The question addressed here is at which pressure the lattice parameter c of Hf4CN3 (I4/mmm) reaches 8.9770 Å, within 0.0080 Å. It is answered by PBEsol calculations in VASP 6.6.1. The set of settings at which runs are possible is limited to 0, 4, 8, 12 and 16 GPa.

The search begins at 0 GPa, where the value is 9.0596 Å. The current value is too high. It is known that pressure usually shortens the lattice parameters. The search therefore moves to 8 GPa, which yields 8.9757 Å.

The result is within the tolerance, so the search is complete after two runs. If the runs are interpolated, exactly 8.9770 Å is reached at roughly 7.88 GPa.